**Picking from crystals of space group I4/mcm the crystal closest to a target maximum zone-centre phonon frequency without LO shift**

Question: which of 9 crystals of space group I4/mcm has a maximum zone-centre phonon frequency without LO shift of 186.60 cm⁻¹, within 10.00 cm⁻¹? We calculate the maximum zone-centre phonon frequency without LO shift with PET-OMAD-S in UPET, one candidate at a time.

Known mean nearest-neighbour distances of the candidates, from earlier calculations:

| candidate | mean nearest-neighbour distance (Å) |
|---|---|
| Ta2Rh | 2.6397 |
| Hf2Ge | 2.7461 |
| Ni2B | 2.1081 |
| InSbSe2 | 2.9092 |
| ScInSe2 | 2.7669 |
| InTlTe2 | 3.0081 |
| TlPbBr3 | 3.0450 |
| KAuF4 | 2.0601 |
| CuAg2 | 2.5458 |

For crystals of space group I4/mcm, earlier results point one way: a larger mean nearest-neighbour distance mostly comes with a lower maximum zone-centre phonon frequency without LO shift. The choice of candidate follows this.

KAuF4 first. Its maximum zone-centre phonon frequency without LO shift is 577.07 cm⁻¹. Above target. Next is InTlTe2, with a larger mean nearest-neighbour distance of 3.0081 Å. Result: 182.49 cm⁻¹. This is the crystal that was sought, with a value matching 186.60 cm⁻¹.